This search looked for the strain along [1-100] under uniaxial stress that brought the transverse strain of Sc2O3 (R3m) to -0.423 %, with a tolerance of 0.040 %, using rigid-ion Morse in LAMMPS. Runs were possible only at the following settings: -1, -0.5, +0.5 and +1 %.

At +0.5 %, the first run gave -0.216 %.

The current value was too high, and a crystal that is stretched in one direction usually shrinks across it. Accordingly, +1 % was chosen as the next setting. Its run gave -0.425 %.

The result lay close enough to the target of -0.423 %, so the search stopped here.

Between the runs made, the value of exactly -0.423 % corresponded to about +0.995 %.